The task is to locate the biaxial strain in the (010) plane for which the mean nearest-neighbour distance of Ga3In2As3P2 (Cm) equals 2.489 Å, with a tolerance of 0.001 Å. All runs use MACE-MPA-0 in MACE. Calculations are available only at 0, +0.5, +1 and +1.5 %, so the question can be answered only for these settings.

The first run, at 0 %, gives 2.469 Å.

Given that stretching a crystal usually moves its atoms apart, and that the present value is too low, the setting +0.5 % follows. Its result is 2.476 Å.

A straight line through the last two runs reaches the target at about +1.43 %. The nearest available setting is +1.5 %, which gives 2.489 Å.

With this value inside the tolerance, no further runs are needed.